## Matching a target transverse speed of sound among crystals that contain germanium

Candidates from a set of 9 crystals that contain germanium are calculated one at a time with PET-MAD-S 1.6 in UPET, until one shows a transverse speed of sound of 2.31 km/s within 0.07 km/s.

Each candidate's mean atomic mass, known in advance, appears in the table below.

| candidate | structure | mean atomic mass (u) |
|---|---|---|
| TiW2Si5Ge | I4mm | 69.8 |
| Hf5GeN8 | R-3m | 76.9 |
| MoGePbO6 | P312 | 52.4 |
| CuAuGe2 | P-3m1 | 101.4 |
| Cs2GeSnI6 | P4/mmm | 121.9 |
| CaMoGeO6 | P312 | 33.9 |
| Zr3Ge3N8 | R3 | 43.1 |
| Ge3Sn2 | Cm | 91.1 |
| Li4GeCS6 | Cm | 25.4 |

For crystals that contain germanium, earlier results link a higher mean atomic mass to a lower transverse speed of sound in most cases, which directs the search.

Starting with Cs2GeSnI6, we find a transverse speed of sound of 1.45 km/s.

Since the result is too low, the next candidate has a lower mean atomic mass. For CuAuGe2 (101.4 u), we obtain 1.80 km/s.

A linear estimate from the last two points suggests a mean atomic mass near 71.5 u. The closest remaining candidate is TiW2Si5Ge, at 69.8 u, giving 4.10 km/s.

The straight line through the last two results meets the target at a mean atomic mass of about 94.4 u, so Ge3Sn2, with 91.1 u, comes next. It gives 2.27 km/s.

This crystal is the one sought, and the search ends.